Setting the volume per atom of ZrCo6SiGe5 (P6mm) by pressure

Objective: find the pressure at which the volume per atom of ZrCo6SiGe5 (P6mm) reaches 12.471 Å³, within 0.030 Å³. Method: PBE calculations in VASP. Only the settings 0, 2.5, 5 and 10 GPa can be run.

Starting at 2.5 GPa, the calculation gives 12.948 Å³. The current value is too high. Since pressure lowers the volume per atom, the next run uses 5 GPa. It gives 12.779 Å³. The last two runs, joined by a straight line, give an estimate of about 9.6 GPa. The next run is at 10 GPa, the nearest setting available, and gives 12.477 Å³. This satisfies the tolerance, so no further runs are needed. Total: three runs.